The target is a lattice thermal conductivity at 300 K of 6.72 W/(m K), within 0.50 W/(m K), among 13 crystals of three elements. We evaluate the candidates singly with PBEsol in Quantum ESPRESSO. Previous calculations supply the transverse speed of sound for each candidate, listed here.

```
candidate          transverse speed of sound (km/s)
ScAuO2 (P6_3/mmc)                               2.3
Mg3BN3 (P4/mmm)                                 4.3
CdAl2O4 (spinel)                                3.6
BPS4 (I-4)                                      3.3
Ca2ZnN2 (I4/mmm)                                3.6
CaGeO3 (R-3c)                                   3.0
ZnCdSe2 (P-4m2)                                 1.9
Sc2GaN3 (P-3m1)                                 4.7
Cd2TeS (P-4m2)                                  1.7
NaInO2 (R-3m)                                   3.2
MgCdS2 (P3m1)                                   2.2
LaOF (R-3m)                                     2.9
GaAlN2 (R3m)                                    4.8
```

Among crystals of three elements, a higher transverse speed of sound mostly goes with a higher lattice thermal conductivity at 300 K, according to earlier results. The search uses this to pick the next candidate. Mg3BN3 comes first and gives 15.45 W/(m K). Too high. The next candidate, CdAl2O4, has a lower transverse speed of sound (3.6 km/s) and yields 11.43 W/(m K). A linear estimate from the last two results suggests a transverse speed of sound of about 2.8 km/s. Among those left, LaOF is closest with 2.9 km/s. Its result is 6.90 W/(m K). This crystal is the one the search looks for, so it ends here.